**Tuning the ionisation energy of Ga2GeTe (I-42d) through the thickness of a film with (110) faces**

The target is an ionisation energy of 4.574 eV for Ga2GeTe (I-42d). A deviation of up to 0.005 eV is acceptable. We change the thickness of a film with (110) faces and calculate with PBEsol in GPAW 26.7.0. Only the following settings can be chosen for a run: 4.2, 8.4, 12.6 and 16.8 Å.

At 8.4 Å, the first calculation yields 4.634 eV. This value is too high. One run does not tell us which way to go. So we make a second run at 12.6 Å, which gives 4.589 eV. The result got closer to the target. It still has not reached it. We go on to 16.8 Å and get 4.577 eV. That is what we wanted. The target of 4.574 eV is reached within the tolerance, and the search ends after three runs.